The question is which of 15 crystals that contain zinc has a minimum direct gap of 1.37 eV, within 0.10 eV. The minimum direct gap is calculated with LDA in CP2K 2026.2, one candidate at a time. The crystal structures were relaxed beforehand with PBE, not with the method used for these values. The mean atomic mass of each candidate, known in advance, is listed here.

```json
[
  {"candidate": "ZnCd2SeS2 (P3m1)", "mean atomic mass (u)": 72},
  {"candidate": "CaZnF4 (I4_1/a)", "mean atomic mass (u)": 30},
  {"candidate": "ZnAl2O4 (spinel)", "mean atomic mass (u)": 26},
  {"candidate": "MgZn3SeS3 (R3m)", "mean atomic mass (u)": 49},
  {"candidate": "Zn3Cd2TeSe4 (Imm2)", "mean atomic mass (u)": 86},
  {"candidate": "Zn2P2O7 (C2/m)", "mean atomic mass (u)": 28},
  {"candidate": "MgZnO2 (Pmc2_1)", "mean atomic mass (u)": 30},
  {"candidate": "MgZn2CdO4 (Cm)", "mean atomic mass (u)": 41},
  {"candidate": "Zn2As2O7 (C2/m)", "mean atomic mass (u)": 36},
  {"candidate": "MgZnCdO3 (P3m1)", "mean atomic mass (u)": 42},
  {"candidate": "Mg4ZnO5 (R-3m)", "mean atomic mass (u)": 24},
  {"candidate": "Ca2Zn2CdO5 (R3m)", "mean atomic mass (u)": 40},
  {"candidate": "Zn2SiGeN4 (Pc)", "mean atomic mass (u)": 36},
  {"candidate": "MgZnSeS (P3m1)", "mean atomic mass (u)": 50},
  {"candidate": "ZnO (P6_3mc)", "mean atomic mass (u)": 41}
]
```

For crystals that contain zinc, previous results suggest that the mean atomic mass and the minimum direct gap tend to move in opposite directions. So a candidate with a higher mean atomic mass is likely to have a smaller minimum direct gap. I started with Zn3Cd2TeSe4, which gives 0.24 eV. That is too low, so the next candidate should have a lower mean atomic mass: ZnCd2SeS2, with 72 u. It gives 0.36 eV. We are below the target, so I chose MgZnSeS, which has a lower mean atomic mass (50 u). The calculation gives 1.35 eV. So this crystal is the one, found after three runs.